Which biaxial strain in the (001) plane gives Ga2AsP (P-4m2) a density of 4.68 g/cm³, within 0.01 g/cm³? We address this with PBE+D3 calculations in CP2K. Calculations are available only at -1.6, -0.8, 0, +0.8 and +1.6 %.

The first run, at 0 %, gives 4.63 g/cm³.

The result to date is too low. The next step follows from the fact that stretching a crystal usually lowers its density. Setting -0.8 % gives 4.68 g/cm³. The target, 4.68 g/cm³, is thus met within the tolerance. In total the search took two runs.